The question is at which strain along [100] under uniaxial stress the maximum zone-centre phonon frequency without LO shift of Ba2HfTiO6 (P4/mmm) reaches 691 cm⁻¹, within 1 cm⁻¹. Calculations with PET-MAD-S 1.6+D3(BJ) in UPET 0.3.1 are used to answer it. Runs can be carried out at -1.6, -0.8, 0, +0.8 and +1.6 %, and at no other setting.

The initial run is made at 0 % and gives 701 cm⁻¹.

Since the value is too high and one run gives no trend, a further run follows at +0.8 %. It gives 707 cm⁻¹.

A linear estimate from the last two results points to about -1.33 %. The closest setting that can be used is -1.6 %. It yields 691 cm⁻¹.

The target of 691 cm⁻¹ is thus met within the tolerance. The search ends after three runs.